# Biaxial strain in the (001) plane as a control on the minimum direct gap of ZrHfO4 (Cmmm)

This search targets a minimum direct gap of 6.85 eV, within 0.02 eV, for ZrHfO4 (Cmmm). The variable is the biaxial strain in the (001) plane, and GLLB-SC calculations in GPAW supply each value. A prior relaxation with PBEsol supplies the crystal structures for these calculations. Only the settings -3, -2, -1 and 0 % enter the calculations, so the answer must come from among them.

The search starts at 0 %, where the result is 6.72 eV. The initial run, at the extreme setting, undershoots. Since nothing lies further out, the search continues inward with −2 %, which returns 6.99 eV. The linear estimate from the last two runs points to about −1.0 %. We run the nearest available setting, −1 %, and obtain 6.85 eV. The value now falls within the tolerance, which ends the search after three runs.